# Finding a match for a specified Debye temperature among crystals that contain nitrogen

The goal was to identify which of 13 crystals that contain nitrogen has a Debye temperature of 868 K to within 20 K. For this purpose, the Debye temperature was calculated with PBE in the unnamed plane-wave code, one candidate after another.

For all candidates, the mean atomic mass is available in advance and is summarized below.

| candidate | mean atomic mass (u) |
|---|---|
| Zr3Hf2N5 (R-3m) | 70.1 |
| Hf3Si3N8 (P-6) | 52.3 |
| GaIn2Sb2N (P3m1) | 92.8 |
| ScAlIn2N4 (P-42m) | 44.7 |
| AlIn6N7 (C2/m) | 58.1 |
| Sc3In2N5 (R-3m) | 43.5 |
| Sc2AlN3 (C2/m) | 26.5 |
| Zr2HfN3 (P2/m) | 67.2 |
| ScN (rock salt) | 29.5 |
| Si4GePbN8 (Pm) | 36.0 |
| GaInN2 (Cm) | 53.1 |
| Ga3In2N5 (C2) | 50.9 |
| ScInN2 (Imma) | 46.9 |

Earlier results for crystals that contain nitrogen link a higher mean atomic mass to a lower Debye temperature in most cases, and this tendency served as a guide in choosing among them.

1. The first candidate, ScInN2, gives a Debye temperature of 585 K.
2. This is below the target, so we turned to a crystal with a lower mean atomic mass, namely ScN (29.5 u), which gives 878 K.

This candidate is accordingly the crystal in question, which brought the search to an end.